At what biaxial strain in the (0001) plane does the maximum zone-centre phonon frequency without LO shift of Hg2SeS (P3m1) come to 350.02 cm⁻¹, within 0.60 cm⁻¹? Calculations with Stillinger-Weber in LAMMPS answer this. The available settings are limited to -3.6, -2.4, -1.2 and 0 %.

The first calculation is done at 0 %. It comes out at 340.93 cm⁻¹. The first run already used a setting at one end of the range, and its result came out too low. That leaves only the settings on one side, so the next run uses −2.4 %, which gives 347.97 cm⁻¹. The last two runs, joined by a straight line, put the target at roughly −3.1 %. At −3.6 %, the closest setting to that, the result is 351.18 cm⁻¹. Neither −3.6 % nor −2.4 %, which are neighbours among the settings, gives a result within the tolerance, although the target of 350.02 cm⁻¹ lies between their results. The closest is −3.6 %, with 351.18 cm⁻¹. A straight line between the two points reaches the target at about −3.2 %.